### Maximum zone-centre phonon frequency without LO shift across crystals of three elements: a screening study

Among 11 crystals of three elements, the search is for one with a maximum zone-centre phonon frequency without LO shift of 328 cm⁻¹ within 9 cm⁻¹, using PET-MAD-S 1.6+D3(BJ) calculations in UPET, one candidate at a time. Each candidate's mean nearest-neighbour distance, known from earlier calculations, appears in the following table.

| candidate | mean nearest-neighbour distance (Å) |
|---|---|
| Li3BiTe3 (R3c) | 2.752 |
| HgZnTe2 (P-4m2) | 2.687 |
| Al3SbAs2 (Imm2) | 2.485 |
| MgHgS2 (P-4m2) | 2.470 |
| MgZnSe2 (P3m1) | 2.474 |
| SrPbCl4 (P4/nmm) | 2.822 |
| Al2SeS (R3m) | 2.378 |
| AlGa4P5 (I-4) | 2.350 |
| Cs2GeF6 (Fm-3m) | 2.112 |
| ZnPbTe2 (P-6m2) | 2.769 |
| CaIn2Se4 (I-4) | 2.637 |

In earlier results for crystals of three elements, the maximum zone-centre phonon frequency without LO shift is mostly lower where the mean nearest-neighbour distance is larger. This is used to choose the next candidate. The search opens with HgZnTe2, which gives 179 cm⁻¹. This is too low, so a crystal with a smaller mean nearest-neighbour distance is next: Al2SeS, with 2.378 Å. It gives 454 cm⁻¹. The last two results, joined by a straight line, point to a mean nearest-neighbour distance near 2.520 Å. Next is Al3SbAs2, whose mean nearest-neighbour distance of 2.485 Å is closest, and it gives 355 cm⁻¹. This is too high, so a crystal with a larger mean nearest-neighbour distance is next: CaIn2Se4, with 2.637 Å. It gives 230 cm⁻¹. After four runs, the screen ends without a match. Going by the results so far and the rule that guided the search, the wanted crystal should have a mean nearest-neighbour distance between 2.485 Å and 2.637 Å, yet none of the untried candidates falls in that range. The closest result was that of Al3SbAs2, with 355 cm⁻¹.